This page records a search for the pressure that brings the mean nearest-neighbour distance of ZrRu3C (Pm-3m) to 2.198 Å (tolerance 0.001 Å), using PBE+rVV10L as implemented in VASP. Only the following settings can be computed: 0, 2, 4 and 6 GPa.

A first calculation at 0 GPa gives a value of 2.208 Å. The result up to this point is too high. Given that pressure usually brings the atoms closer together, the setting 2 GPa is taken next, and it gives 2.203 Å. According to a straight line through the last two values, the target should be met at roughly 4.0 GPa. The run at 4 GPa, the nearest setting available, gives 2.198 Å. This agrees with the target of 2.198 Å within the tolerance, and the search ends after three runs.